It was to be determined at which biaxial strain in the (010) plane the volume per atom of Ni4SiGe3 (Pm) comes to 13.182 Å³ within 0.010 Å³. Calculations were performed with MACE at the MACE-MPA-0 level. Calculations can be performed only at the following settings: -1.5, 0, +1.5 and +3 %.

The first run, at 0 %, gave 13.281 Å³.

A value that is too high has been obtained up to this point. Since stretching a crystal usually gives it more volume, the setting -1.5 % is selected next, and the result is 13.188 Å³.

The tolerance is met, and the search is concluded with two runs in total.